The aim is a band gap of 2.35 eV for TiWO5 (Cc), within 0.01 eV. The biaxial strain in the (100) plane required is searched for with PBE in VASP. No settings other than 0, +0.8, +1.6 and +2.4 % were considered in the runs.

A first run at 0 % gives 2.15 eV. Since the value at the extreme setting was already too low, the search is limited to the settings on one side. +1.6 % is tried next and gives 2.28 eV. A straight line through the last two runs reaches the target at about +2.46 %. The nearest available setting, +2.4 %, gives 2.35 eV. The target of 2.35 eV is met within the tolerance, and the search is stopped.